**Finding a set formation energy among crystals of space group C2/c that contain nitrogen**

This entry searches 11 crystals of space group C2/c that contain nitrogen for one with a formation energy of -1.451 eV/atom, within 0.050 eV/atom. Candidates are calculated one by one with r2SCAN in VASP.

Earlier calculations give the volume per atom of each candidate:

| candidate | volume per atom (Å³) |
|---|---|
| SrTe2C2N2 | 24.1 |
| HfNb3N4 | 10.9 |
| SrSe2C2N2 | 20.9 |
| BaN2 | 18.4 |
| Ti3CN2 | 9.7 |
| Zn3Al2N4 | 13.8 |
| ZrTi2N3 | 10.5 |
| YAl2N3 | 10.9 |
| Sc2Al2InN5 | 10.5 |
| YIn2N3 | 13.4 |
| TiTaNbN3 | 10.3 |

Earlier results for crystals of space group C2/c that contain nitrogen show that a larger volume per atom mostly goes with a higher formation energy. This guides the choice.

First candidate: Zn3Al2N4, with -0.678 eV/atom. Too high, so the search moves to a smaller volume per atom. Ti3CN2 has 9.7 Å³ and gives -1.704 eV/atom. That is too low. So the next candidate has a larger volume per atom: HfNb3N4, with 10.9 Å³. It gives -1.499 eV/atom. This is the one that was looked for, with the target of -1.451 eV/atom met.